The task is to find the share of Zr replaced by Hf at which the Young's modulus of ZrN (rock salt) reaches 411.67 GPa, within 2.00 GPa. We answer this with r2SCAN calculations in VASP 6.6.1. You can pick from 0, 25, 50, 75 and 100 %, and no other settings are possible for the runs.

The first run, at 0 %, gives 398.60 GPa. The first run used the setting at one end of the range, and its result was too low. That leaves only the settings on one side, so the next run uses 25 %, which gives 406.81 GPa. A straight line through the last two runs reaches the target at about 40 %. The nearest setting available is 50 %, which gives 414.88 GPa. The search ends without a match. The results for 25 % and 50 %, which sit next to each other, bracket the target of 411.67 GPa, yet both miss it by more than the tolerance. 50 % is closer, at 414.88 GPa, and a linear estimate puts the target at about 40 %.